Among 11 crystals that contain tungsten, the aim was to find one with a formation energy of -1.0589 eV/atom within 0.1000 eV/atom. The formation energy was calculated for one candidate at a time with PBEsol in VASP 6.6.1. The volume per atom of each candidate, known from earlier calculations, is listed below.

<table>
<tr><th>candidate</th><th>volume per atom (Å³)</th></tr>
<tr><td>BaHf2W2S6 (P4/mmm)</td><td>19.6</td></tr>
<tr><td>CaHf2W2S6 (P4/mmm)</td><td>19.0</td></tr>
<tr><td>Ti3W (R-3m)</td><td>15.9</td></tr>
<tr><td>HfWGeSnO8 (Imm2)</td><td>11.8</td></tr>
<tr><td>Ta2WCN2 (P-6m2)</td><td>10.6</td></tr>
<tr><td>TiV2WSi4 (Pmm2)</td><td>13.6</td></tr>
<tr><td>WMoSe6 (P4/mmm)</td><td>29.2</td></tr>
<tr><td>W4MoAs4C (P3m1)</td><td>14.7</td></tr>
<tr><td>V3WO8 (Cmmm)</td><td>10.1</td></tr>
<tr><td>HfTiW2O8 (P1)</td><td>10.4</td></tr>
<tr><td>WS3 (Cmce)</td><td>24.5</td></tr>
</table>

Among crystals that contain tungsten, earlier results showed that the formation energy was mostly higher where the volume per atom was larger, and candidates were chosen accordingly.

The initial candidate, WS3, gave a formation energy of -0.3424 eV/atom. The next candidate, BaHf2W2S6, was chosen for its smaller volume per atom of 19.6 Å³, because the previous value was too high. It gave -1.1029 eV/atom. This crystal met the requirement, and the search ended after two runs.